### Screening crystals of space group Pm for a target Debye temperature

We are looking for a crystal among 14 crystals of space group Pm whose Debye temperature is 214.30 K, to within 20.00 K. Each candidate is calculated with PET-MAD-S 1.6 in UPET 0.3.1, one after the other. Earlier calculations already give the mean nearest-neighbour distance for every candidate. These values are collected here.

```
candidate,mean nearest-neighbour distance (Å)
Ti3TaSi4,2.4685
ZrHf2TiSi4,2.5435
Ca12AsP3N4,2.5080
WSiC2,1.9097
Al5GaIn2As5N3,2.1304
Y2GaBP4,2.2845
SiGe18Pb,2.4617
Zr3Nb5Si8,2.5224
Al4In2As5P,2.4622
Cd8Te3Se3S2,2.6448
Al2Ga2SbAsP2,2.4178
Hf2V2Si3Ge,2.4956
In3Ag3PbSb,2.8302
Sn2Te2SeS,2.7600
```

We let earlier results guide the search. For crystals of space group Pm, those with a larger mean nearest-neighbour distance have mostly shown a lower Debye temperature.

A first run for Zr3Nb5Si8 yields 536.53 K. The target lies lower, so we went to a crystal with a larger mean nearest-neighbour distance: In3Ag3PbSb, at 2.8302 Å, which gives 142.22 K. A straight line through the last two results puts the target at a mean nearest-neighbour distance of about 2.7739 Å. Of the remaining candidates, Sn2Te2SeS (2.7600 Å) comes nearest, and it gives 146.27 K. Since the value is too low, we picked Cd8Te3Se3S2, which has a smaller mean nearest-neighbour distance of 2.6448 Å. The result is 170.89 K. The result is below the target, which points to a crystal with a smaller mean nearest-neighbour distance. Next is ZrHf2TiSi4 (2.5435 Å), giving 448.72 K. After five runs, we stop here without a suitable crystal. To meet the target of 214.30 K, the mean nearest-neighbour distance should lie between 2.5435 Å and 2.6448 Å, as both our results and the search rule indicate. No remaining candidate has mean nearest-neighbour distance in that interval. The closest we came was Cd8Te3Se3S2, with 170.89 K.